We search for the biaxial strain in its plane that brings the mean nearest-neighbour distance of C (single layer) to 1.430 Å ± 0.002 Å. All runs use WC in GPAW. Only the settings -1.6, -0.8, 0, +0.8 and +1.6 % can be used.

The search begins at 0 %, which gives 1.418 Å. The last result is too low, and stretching a crystal usually moves its atoms apart. The next setting is +0.8 %. It yields 1.429 Å. This is within the tolerance, so the search ends.